Which biaxial strain in the (0001) plane gives ZrSnTe4 (P3m1) a density of 6.47 g/cm³, within 0.01 g/cm³? We answer this with PBE+D3(BJ) calculations in VASP. We treat the settings as a discrete list: -1.6, -0.8, 0, +0.8 and +1.6 %. A run at any value outside this list is not possible.

The first run, at 0 %, gives 6.58 g/cm³. So far the result is too high. We know that stretching a crystal usually lowers its density. This points us to +0.8 %, and the run there gives 6.52 g/cm³. A linear estimate from the last two runs points to about +1.47 %. We run at +1.6 %, the closest setting we have, and get 6.46 g/cm³. With this value inside the tolerance, the search is complete after three runs.